This entry tracks a search over share of Nb replaced by Ti for Nb (bcc). The target is a density of states near the Fermi level of 1.995 states/eV per atom within 0.040 states/eV per atom, and each run uses PBEsol in ABINIT. The geometries used here come from an earlier relaxation with PBE. Only 0, 25, 50, 75 and 100 % are available as settings for the runs.

First run at 0 %: 1.401 states/eV per atom. With the starting run at the edge of the range and its value too low, all remaining candidates lie on one side. Result for 50 %: 1.816 states/eV per atom. Drawing a straight line through the two latest results puts the target at about 72 %, so 75 % is used as the nearest available setting. Result: 2.000 states/eV per atom. This meets the tolerance. Search finished.